To find which of 11 crystals that contain silver reaches a bulk modulus of 96.0 GPa within 5.0 GPa, the candidates are calculated one by one with PET-OMat-S in UPET.

The table below lists the volume per atom of each candidate, taken from earlier calculations.

| candidate | structure | volume per atom (Å³) |
|---|---|---|
| InAgSe2 | Pmn2_1 | 29.337 |
| NiAgRh2 | I4/mmm | 14.212 |
| Ni2AgRh | P3m1 | 13.499 |
| CuAgAs2Te2 | Pmn2_1 | 27.490 |
| VAg8 | I4/mmm | 17.683 |
| Al6Ag2As3PTe4 | Fmm2 | 26.857 |
| Ag2AuSb | P3m1 | 20.345 |
| CoAgSn2 | P-3m1 | 20.316 |
| InCuAgPd | P3m1 | 17.251 |
| AlCuAgPt | Pmmm | 14.747 |
| Ga2Cu3Ag | P3m1 | 14.491 |

Within crystals that contain silver, earlier results show that the bulk modulus is mostly lower where the volume per atom is larger. This tendency guides the selection.

With CoAgSn2 as the first candidate, the result is 77.0 GPa.

Too low a result points to a smaller volume per atom, and VAg8, at 17.683 Å³, is calculated next, yielding 84.9 GPa.

The last two results, joined by a straight line, point to a volume per atom of about 13.983 Å³. With 14.212 Å³, NiAgRh2 comes closest of the remaining candidates. Its result is 172.9 GPa.

A straight line through the last two results puts the target at a volume per atom of about 17.245 Å³. Of the candidates left, InCuAgPd comes nearest at 17.251 Å³, and it gives 91.1 GPa.

The tolerance is satisfied, which identifies this crystal as the one the search was looking for.